### Target bulk modulus among crystals that contain silicon

We screen 12 crystals that contain silicon for a bulk modulus of 28.8 GPa, within 7.0 GPa, calculating one candidate after another with MACE-MPA-0+D3(BJ) in MACE. The volume per atom of each candidate is known from earlier calculations:

| candidate | structure | volume per atom (Å³) |
|---|---|---|
| ZnIn6SiN8 | Pm | 14.63 |
| Be2SiGeAs4 | I-4 | 19.12 |
| SiS2 | P4_2/nmc | 20.35 |
| SiGe2SnO8 | Cmm2 | 9.79 |
| HfSi2SnO8 | P2 | 11.07 |
| Si4SnC5 | P3m1 | 11.40 |
| SiPbO3 | Cmcm | 11.38 |
| MgZn3Si2Ge2O12 | P1 | 11.38 |
| ZrSi4GeO12 | C2 | 13.57 |
| ScNbSiGeO8 | I-4m2 | 11.11 |
| NaCa2LiSi2H2O8 | P1 | 11.32 |
| LuInSi2O7 | C2 | 12.37 |

For crystals that contain silicon, earlier results show that a larger volume per atom mostly goes with a lower bulk modulus, and the choice of candidates follows this.

We start with ScNbSiGeO8, which gives 206.0 GPa. This is too high, so a crystal with a larger volume per atom is next: Be2SiGeAs4, at 19.12 Å³. It gives 87.1 GPa. Since the value exceeds the target, SiS2 follows, with a larger volume per atom (20.35 Å³) and a result of 33.2 GPa. With the target of 28.8 GPa met within tolerance, this crystal ends the search. In total, three runs were made.